**Selection by formation energy from crystals that contain calcium**

Among 8 crystals that contain calcium, which one has a formation energy of -2.3104 eV/atom to within 0.0900 eV/atom? I find out by calculating candidates one by one with PBEsol, in VASP 6.6.1.

The following table collects the mean nearest-neighbour distances of the candidates, taken from earlier calculations.

```
candidate            mean nearest-neighbour distance (Å)
Ca2CuGe (Amm2)                                    2.6786
Ca2CoO3 (Immm)                                    2.0109
Ca3MgO4 (P4/mmm)                                  2.2334
Ca2ScSbO6 (I4/m)                                  2.0787
Sr5CaBi2N2 (I4/mmm)                               2.7468
SrCaSn2O6 (I-42m)                                 2.1452
CaSn2O5 (C2/c)                                    2.0121
CaCdAu2 (Heusler)                                 2.9779
```

Among crystals that contain calcium, a larger mean nearest-neighbour distance has mostly gone with a higher formation energy in earlier results. I let this guide which candidate to try. Sr5CaBi2N2 comes first and gives -0.9745 eV/atom. Too high. I therefore pick SrCaSn2O6, whose mean nearest-neighbour distance is smaller at 2.1452 Å, and obtain -2.3255 eV/atom. The search is complete after two runs, since this is the crystal sought.